## The biaxial strain in the (0001) plane at which Ti3NbN4 (R-3m) attains a chosen density

Here the question is at which biaxial strain in the (0001) plane the density of Ti3NbN4 (R-3m) comes to 6.004 g/cm³ (within 0.020 g/cm³). Calculations with PBEsol in Quantum ESPRESSO 7.5 provide the answer. Runs are available at 0, +1.5, +3 and +4.5 % and at no other settings.

Our first calculation was done at +3 %. It yields 6.114 g/cm³. The value so far is too high. Since stretching a crystal usually lowers its density, the next run moved to +4.5 %, which gave 6.013 g/cm³. This is within the tolerance of the target value, so the search ends here after two runs.